This memo tracks a search through 12 elemental crystals for a Young's modulus of 107.81 GPa, within 4.00 GPa. Each candidate is run separately with CHGNet 0.3.0 in the chgnet package.

For each candidate, the mean nearest-neighbour distance from earlier calculations is listed below.

```
candidate  structure  mean nearest-neighbour distance (Å)
Zr               fcc                                3.211
Ag               fcc                                2.941
Rh               fcc                                2.720
Si               R-3                                2.339
Pt               hcp                                2.806
Al               fcc                                2.859
Sc               fcc                                3.267
Si           diamond                                2.365
Hf               fcc                                3.164
Co               fcc                                2.478
Se             Pm-3m                                2.794
Y                fcc                                3.598
```

Earlier results for elemental crystals show that a larger mean nearest-neighbour distance mostly goes with a lower Young's modulus. We use that to guide the choice. First up is Ag, with a Young's modulus of 46.96 GPa. Below target, so on to Si (diamond), where the mean nearest-neighbour distance is smaller (2.365 Å). It gives 105.17 GPa. That matches the target of 107.81 GPa, and the search ends with this crystal.